# Dependence of the mean nearest-neighbour distance of AlAgS2 (P3m1) on strain along [0001] under uniaxial stress

The question addressed here is at which strain along [0001] under uniaxial stress the mean nearest-neighbour distance of AlAgS2 (P3m1) reaches 2.3991 Å, within 0.0006 Å. It is answered by PBEsol calculations in VASP 6.6.1. Only the settings -0.75, 0, +0.75 and +1.5 % are accessible to the calculations.

The initial run is made at 0 % and yields 2.3972 Å. The current value is too low. It is known that stretching a crystal usually moves its atoms apart. The search therefore moves to +1.5 %, which yields 2.4035 Å.

A straight line through the last two runs reaches the target at about +0.45 %. The nearest available setting, +0.75 %, gives 2.4003 Å. The target, 2.3991 Å, lies between the results for 0 % and +0.75 %, which are neighbouring settings, but neither result is within the tolerance. The closest is +0.75 %, with 2.4003 Å. A linear interpolation between the two results reaches the target at about +0.46 %.